Target: a lattice parameter a of 5.736 Å within 0.010 Å for Cu4SiCO6 (C2). Variable: pressure. Calculations: PET-OMat-S, UPET. Restriction: the setting is limited to 0, 2, 4 and 8 GPa.

At 2 GPa, the first run gives 5.813 Å.

The value is too high. Given that pressure usually shortens the lattice parameters, the appropriate next setting is 4 GPa. The run with 4 GPa gives 5.734 Å. The result lies within the tolerance around the target 5.736 Å. The search stops after two runs.